# The pressure at which TiTaRu2 (Heusler) reaches a target Fermi velocity

We determine the pressure at which TiTaRu2 (Heusler) has a Fermi velocity of 3.654 ×10⁵ m/s. The tolerance is 0.010 ×10⁵ m/s. Calculations use PBE as implemented in Quantum ESPRESSO 7.5. Calculations are available only at 0, 3, 6 and 12 GPa.

We start at 0 GPa. This gives 3.400 ×10⁵ m/s. At the edge of the available range, the first setting gives a value below the target. The search is thus restricted to one side. Setting 3 GPa is tried next and yields 3.464 ×10⁵ m/s. A linear estimate places the target near 11.9 GPa. The closest available setting is 12 GPa. The run gives 3.658 ×10⁵ m/s. With this result inside the tolerance, the search stops.

A complete list of runs, in order of execution, follows.

| pressure (GPa) | mean Fermi velocity (×10⁵ m/s) |
|---|---|
| 0 | 3.400 |
| 3 | 3.464 |
| 12 | 3.658 |